## Search over strain along [0001] under uniaxial stress for a target Fermi velocity in Co (hcp)

Using Quantum ESPRESSO 7.5 with PBE, we look for the strain along [0001] under uniaxial stress at which the Fermi velocity of Co (hcp) comes to 3.82 ×10⁵ m/s, to within 0.01 ×10⁵ m/s. Geometries come from an earlier relaxation with PBEsol. At settings other than -1, 0, +1 and +2 %, no runs can be done.

First run: 0 %, giving 3.87 ×10⁵ m/s. Since the value is too high and a single run cannot tell the direction, +2 % is tried next, giving 3.77 ×10⁵ m/s. From the last two results, a straight line suggests roughly +1.0 %. The nearest choice is +1 %, which gives 3.82 ×10⁵ m/s. That meets the target of 3.82 ×10⁵ m/s: +1 %, with 3.82 ×10⁵ m/s, after three runs.